## Tuning the density of ZrGeO4 (Cmmm) by strain along [100] under uniaxial stress

Target: a density of 5.72 g/cm³ for ZrGeO4 (Cmmm), within 0.01 g/cm³. Parameter: strain along [100] under uniaxial stress. Method: LDA in CP2K 2026.2. Calculations are available only at the following settings: 0, +1, +2 and +3 %.

The first run, at 0 %, gives 5.83 g/cm³.

So far the value is too high. It is known that stretching a crystal usually lowers its density. The next setting is therefore +2 %, which gives 5.76 g/cm³.

A straight line through the last two points meets the target at about +3.1 %, so the next run is at +3 %, the nearest available setting. It gives 5.72 g/cm³.

The target is reached at +3 % (5.72 g/cm³), after three runs.